# Tuning the density of LiMg2Pt (Heusler) by biaxial strain in the (001) plane

Goal: find the biaxial strain in the (001) plane that brings the density of LiMg2Pt (Heusler) to 6.49 g/cm³, give or take 0.01 g/cm³. Method: PBEsol, code: VASP 6.6.1. The setup allows runs at -1, -0.5, 0, +0.5 and +1 % and at nothing in between.

The first run, at 0 %, gives 6.45 g/cm³.

The current result is too low. It helps to recall that stretching a crystal usually lowers its density. Following that, we moved to −1 %, with a result of 6.49 g/cm³.

That is within the tolerance, so the search ends here.